The net spin moment per atom of 14 films with (11-20) faces is to be calculated with PBE in GPAW, one candidate at a time, until one meets 0.77 μB within 0.06 μB.

For each candidate, the mean nearest-neighbour distance has already been calculated, and these values are collected in the following table.

| candidate | crystal structure | film | mean nearest-neighbour distance (Å) |
|---|---|---|---|
| LiMnS2(11-20) | R-3m | 3.5 Å | 2.311 |
| FeSe(11-20) | NiAs type | 3.8 Å | 2.518 |
| TaFeN2(11-20) | P-6m2 | 7.4 Å | 2.037 |
| CrCuAsBr(11-20) | R3m | 7.4 Å | 2.403 |
| CrSi(11-20) | P6_3/mmc | 4.2 Å | 2.339 |
| V3Cr2B10(11-20) | – | 8 Å, Cr at the surface | 1.897 |
| Mn2BiSb(11-20) | P-6m2 | 8.4 Å | 2.738 |
| MnTe(11-20) | NiAs type | 6.3 Å | 2.704 |
| MnNiGe(11-20) | P6_3/mmc | 6.1 Å | 2.466 |
| VMnBi2(11-20) | P-3m1 | 4.2 Å | 2.809 |
| Cr2W3N5(11-20) | – | 7 Å, Cr at the surface | 2.098 |
| MnBi(11-20) | NiAs type | 6.5 Å | 2.824 |
| CrTe(11-20) | NiAs type | 4.1 Å | 2.744 |
| MnCoS2(11-20) | R-3m | 5.3 Å | 2.277 |

Among films with (11-20) faces, a larger mean nearest-neighbour distance has mostly gone with a larger net spin moment per atom in earlier results, which helped direct the search.

The first calculation, for FeSe(11-20), yields 1.83 μB. Since the result lies above the target, we turn to a crystal with a smaller mean nearest-neighbour distance, namely TaFeN2(11-20) (2.037 Å), which yields 0.71 μB. This is the crystal that was sought, and the search ends here.